The question is which of 10 crystals of space group R-3m that contain fluorine has a shear modulus of 24.0 GPa, within 0.4 GPa. We calculate the shear modulus for one candidate at a time, with PET-MAD-S 1.6+D3(BJ) in UPET 0.3.1.

Earlier calculations already give the formation energy for every candidate. These values are collected in the following table.

| candidate | formation energy (eV/atom) |
|---|---|
| NaAsF4 | −2.32 |
| BaSr3F8 | −4.29 |
| CaPbF4 | −3.43 |
| LiBiF4 | −2.68 |
| RbYF4 | −4.04 |
| NaBiF4 | −2.74 |
| AgBiF4 | −2.10 |
| La2SeCl2F2 | −3.40 |
| CsYF4 | −4.01 |
| RbLaF4 | −4.03 |

Previous results for crystals of space group R-3m that contain fluorine suggest a rule we can use here: a higher formation energy mostly comes with a lower shear modulus. We pick candidates accordingly.

We begin with LiBiF4. Result: 19.6 GPa.

The value falls short of the target. A candidate with a lower formation energy is CaPbF4 (−3.43 eV/atom), and its result is 30.0 GPa.

A straight line through the two latest points gives a formation energy of about −3.00 eV/atom. The nearest candidate left is NaBiF4 (−2.74 eV/atom), which gives 23.9 GPa.

This value matches the target of 24.0 GPa, so the crystal is the one sought, and we stop here.